Using rVV10 in the unnamed code, we calculate the mean nearest-neighbour distance of 12 crystals of two elements one by one until one reaches 1.9889 Å within 0.0400 Å. The mean atomic mass is available for all candidates:

| candidate | mean atomic mass (u) |
|---|---|
| ZrS2 (P6_3mc) | 52 |
| FeCo (CsCl type) | 57 |
| Te2C (Pbcn) | 89 |
| HfSe2 (CdI2 type) | 112 |
| GeTe (Pnma) | 100 |
| Ti3Te4 (R-3m) | 93 |
| GeTe (rock salt) | 100 |
| WS2 (P6_3mc) | 83 |
| MoTe2 (P6_3/mmc) | 117 |
| GeTe (R-3m) | 100 |
| NbF4 (I4/mmm) | 34 |
| Bi2Te3 (R-3m) | 160 |

The choice is guided by earlier results for crystals of two elements: there, a higher mean atomic mass mostly means a larger mean nearest-neighbour distance.

The first calculation, for Bi2Te3, gives 3.1613 Å. Too high. We move to a lower mean atomic mass and take FeCo (57 u), which gives 2.4730 Å. Since the value is too high, we pick NbF4, whose mean atomic mass is lower at 34 u. The result is 1.9632 Å. This crystal fits the target within tolerance, so the search stops here.